# Al8Ni2CuAgPt4 (Imm2): solving for the biaxial strain in the (001) plane at a wanted mean nearest-neighbour distance

Target: mean nearest-neighbour distance of Al8Ni2CuAgPt4 (Imm2) equal to 2.5964 Å within 0.0008 Å, varying biaxial strain in the (001) plane. Method PET-OMat-S, code UPET. The setting can only take the values 0, +1, +2 and +3 %.

The initial calculation at 0 % gives 2.5855 Å.

Current result: too low. Stretching a crystal usually moves its atoms apart, so the correction points one way, and +2 % is the next run. It gives 2.5967 Å.

That is close enough to 2.5964 Å to be within the tolerance, so no further runs are needed.